How the share of Br replaced by Cl was adjusted to set the volume per atom of Cd3Br4F2 (I4/mmm)

The task was to find the share of Br replaced by Cl that brought the volume per atom of Cd3Br4F2 (I4/mmm) to 31.5 Å³, within 0.2 Å³. Each run was a PBE calculation done in VASP 6.6.1. We restricted ourselves to 0, 25, 50, 75 and 100 %, because no calculations could be carried out at any other setting.

At 25 %, the first calculation gave 30.7 Å³. We were below the target and did not yet know the direction, so we tested 50 %. The result was 29.9 Å³. Because the last step went the wrong way, we turned around and tried 0 %. The result was 31.6 Å³. That was close enough, and the search ended here.